# Finding the biaxial strain in the (0001) plane that gives AlSb (wurtzite) a chosen minimum direct gap

For AlSb (wurtzite), the question is at which biaxial strain in the (0001) plane the minimum direct gap reaches 0.792 eV, within 0.010 eV. Calculations with PBE in VASP 6.6.1 answer it one run at a time. Only the following settings can be computed: -0.5, 0, +0.5 and +1 %.

The search opens at 0 %, with a result of 0.933 eV. The value is above the target, but from one run we cannot yet tell which way the setting should change. A second run at -0.5 % gives 1.003 eV.

A linear estimate from the last two runs puts the target near +1.01 %. The nearest setting we can use is +1 %, and it yields 0.795 eV. This result is within the tolerance, which brings the search to an end.